Among 13 crystals of space group Pm that contain sulfur, we look for one whose density comes to 5.159 g/cm³, with a tolerance of 0.100 g/cm³. We compute the density candidate by candidate, using LDA in SIESTA. The following table gives the mean atomic mass for each candidate, which is known before the search.

| candidate | mean atomic mass (u) |
|---|---|
| ZrSnSe2S2 | 72 |
| ZrHf3Se3S5 | 85 |
| Mo4Te4SeS3 | 89 |
| Ti2W2Se7S | 87 |
| W2Mo2Te6SeS | 120 |
| Sn4TeSeS2 | 93 |
| GeSnSe2S2 | 69 |
| Sn2Pb2Se3S | 115 |
| ZrHfTe2SeS | 106 |
| TaInSe2S2 | 86 |
| Zn4SeS3 | 55 |
| ReW2MoS8 | 76 |
| Zr3Si4SnS2O14 | 33 |

Earlier results show a trend for crystals of space group Pm that contain sulfur. When their mean atomic mass is higher, their density is mostly higher as well, so I let this guide the choice.

For the first candidate, TaInSe2S2, we obtain 6.410 g/cm³. To bring the result down, we look for a crystal with a lower mean atomic mass. Zn4SeS3, at 55 u, gives 4.694 g/cm³. We fit a straight line to the last two results and obtain a mean atomic mass of about 63 u for the target. The closest remaining candidate, GeSnSe2S2 with 69 u, gives 5.193 g/cm³. The search stops here, after three runs, because this crystal meets the target closely enough.